The search covers 11 crystals of space group P3m1. The goal is a minimum direct gap of 0.606 eV within 0.100 eV, calculated for each candidate in turn with WC in SIESTA 5.4.2. The structures come from an earlier relaxation with PBEsol, not with the method used here. Here is the known mean atomic mass of each candidate.

```
candidate,mean atomic mass (u)
Al4GaBN6,23
ZnCd2Te2Se,104
ScAlN2,25
TiSiC2,25
ZrSiC2,36
YAl4BN6,24
HfSiC2,58
Al2InN3,35
Al2GaN3,28
InBSbP,70
Sc2InN3,41
```

Among crystals of space group P3m1, those with a higher mean atomic mass mostly have a smaller minimum direct gap in earlier results, and this guides our choice.

First you compute HfSiC2 and get 1.033 eV.

The result lies above the target. You move to a higher mean atomic mass and pick InBSbP (70 u), which yields 0.616 eV.

The value is close enough to 0.606 eV, so this crystal is the answer.